**Adjusting the biaxial strain in the (001) plane to reach a wanted refractive index at 193 nm in MoO3 (P2_1/m)**

The refractive index at 193 nm of MoO3 (P2_1/m) depends on the biaxial strain in the (001) plane. We look for the biaxial strain in the (001) plane at which it equals 1.79, within 0.01. All runs use rev-vdW-DF2 in VASP. The calculations are limited to the settings -1.5, -1, -0.5 and 0 %.

At 0 %, the calculation gives 1.83. The first setting lies at the end of the range. Its value is too high. So the search continues on the one side that is left, with −1 %. This gives 1.75.

From the last two points, a straight line predicts the target at roughly −0.50 %. We choose −0.5 %, which is closest. The result is 1.79. That is close enough to 1.79. No further run is needed.

Here are all the runs in a single table. The rows follow the sequence of the work.

| strain (%) | refractive index at 193 nm |
|---|---|
| 0 | 1.83 |
| −1 | 1.75 |
| −0.5 | 1.79 |